The search covers 9 crystals of space group I4/mmm. Target: an elastic constant C44 of 84.2 GPa, tolerance 5.0 GPa. Each candidate is calculated separately with PET-OMat-S in UPET 0.3.1.

Known volumes per atom of the candidates, from earlier calculations, are as follows.

| candidate | volume per atom (Å³) |
|---|---|
| Nb2CrN3 | 10.463 |
| Sn5Te4S | 31.399 |
| Hf4As4C | 25.881 |
| HoRu2Sn2 | 21.585 |
| Al2Ru | 14.009 |
| Pt8SiGe3 | 16.750 |
| ZrNb2CN2 | 11.648 |
| TiTaAl2 | 16.409 |
| SrLi2Si2 | 21.353 |

Within crystals of space group I4/mmm, earlier results link a larger volume per atom to a lower elastic constant C44 in most cases. The selection relies on this. TiTaAl2 is calculated first. Its elastic constant C44 is 125.0 GPa. To bring the value down, a crystal with a larger volume per atom is taken: SrLi2Si2, at 21.353 Å³. Its result is 39.7 GPa. A straight line through the last two results places the target at a volume per atom of about 18.774 Å³. Of the remaining candidates, Pt8SiGe3 is nearest, at 16.750 Å³, and gives 51.1 GPa. Search closed without a match. The results so far and the search rule place the wanted crystal at a volume per atom between 16.409 Å³ and 16.750 Å³. None of the untried candidates falls in that interval. Closest result: Pt8SiGe3, at 51.1 GPa.